## Search among crystals that contain oxygen for a given minimum direct gap

The question is which of 11 crystals that contain oxygen reaches a minimum direct gap of 1.276 eV to within 0.100 eV. Candidates are calculated one after another with PBE+SOC in SIESTA. The crystal structures had been relaxed beforehand with PBE.

The mean atomic mass of each candidate is already known and is listed below.

```
candidate,structure,mean atomic mass (u)
RbLiSO,P3m1,35.1
PbSb2O6,P-31m,60.7
SrZrO3,cubic perovskite,45.4
SiPbO3,cubic perovskite,56.7
TiO2,I4_1/amd,26.6
GeSnO4,P-4m2,42.6
KHf2BiO6,Amm2,70.1
CsLiSO,P3m1,47.0
SrHfO3,cubic perovskite,62.8
AlBiO3,R3c,56.8
SnO2,I4_1/amd,50.2
```

For crystals that contain oxygen, previous results show that the minimum direct gap is mostly larger where the mean atomic mass is higher. The next candidate is chosen with this in mind. The calculation of GeSnO4, as first candidate, yields 0.589 eV. Below target. Next: SnO2, higher mean atomic mass (50.2 u). Result: 1.344 eV. The crystal sought has thus been found, and the search is complete.